# YAlO3 (R-3c): finding the strain along [0001] under uniaxial stress that gives the wanted minimum direct gap

This report tracks a search: we vary the strain along [0001] under uniaxial stress for YAlO3 (R-3c) until its minimum direct gap reaches 4.967 eV within 0.020 eV, calculating with PBEsol in VASP. At present the workflow accepts just the settings -3.6, -2.4, -1.2 and 0 %.

Our first run uses -3.6 % and returns 4.784 eV.

Because the first run starts at the end of the available range and falls short of the target, the search continues only on the remaining side. Setting -1.2 % follows and yields 5.024 eV.

Since the target falls between the values at -3.6 % and -1.2 %, the next run is at -2.4 %. It yields 4.925 eV.

Between -2.4 % and -1.2 %, which sit next to each other among the available settings, the result crosses 4.967 eV without either run landing within the tolerance. The search reports -2.4 % as the closest, at 4.925 eV. Linear interpolation gives about -1.9 %.